# Ti2TaNbSi4 (Pmmm) and biaxial strain in the (010) plane: a step-by-step search for a wanted strain normal to the plane

Suppose we want the strain normal to the plane of Ti2TaNbSi4 (Pmmm) to be 0.63 %, within 0.10 %. At which biaxial strain in the (010) plane does this happen? We find out through calculations with PBE, run in VASP. Only -1.6, -0.8, +0.8 and +1.6 % are available as settings for the runs, and any answer must be chosen from among them.

At +1.6 %, the starting point of the search, the result is -1.45 %. Because the current value is too low, we need to push it the other way. Here a basic physical fact helps: a crystal that is stretched in a plane usually gets thinner across it. Following it, we choose +0.8 % and obtain -0.70 %. A linear estimate from the last two runs points to roughly -0.62 %. The nearest setting we can use is -0.8 %, which gives 0.67 %. The result lies within the tolerance, which means the search is finished. Reaching 0.63 % took three runs.

Before moving on, let us collect the runs we have just described in one table, keeping the order in which they were done.

```
strain (%)  normal strain (%)
1.6                     -1.45
0.8                     -0.70
-0.8                     0.67
```